The band gap should be 5.40 eV, within 0.20 eV. Candidates: 10 crystals of space group I4/mcm, calculated in turn with HSE06 in VASP.

Each candidate's formation energy is already known from earlier calculations, as listed below.

| candidate | formation energy (eV/atom) |
|---|---|
| SrZrO3 | −3.4599 |
| SrSnO3 | −2.3103 |
| TlPbBr3 | −1.0049 |
| CaZrO3 | −3.4089 |
| CaTiS3 | −1.6202 |
| SrTiO3 | −3.3215 |
| Al2Cu | −0.1498 |
| SrHfO3 | −3.5489 |
| GaInTe2 | −0.3721 |
| SrB2C2 | −0.3268 |

Earlier results for crystals of space group I4/mcm show that those with a higher formation energy mostly have a smaller band gap. This guides the choice of the next candidate.

1. The search starts at Al2Cu, which gives a band gap of 0.00 eV.
2. Too low. SrHfO3, whose formation energy is −3.5489 eV/atom, is lower in formation energy and gives 5.65 eV.
3. Drawing a straight line through the last two results gives about −3.3985 eV/atom for the formation energy. Of those left, CaZrO3 (−3.4089 eV/atom) is nearest: 5.42 eV.

The search ends with CaZrO3 at 5.42 eV. Target 5.40 eV, three runs in total.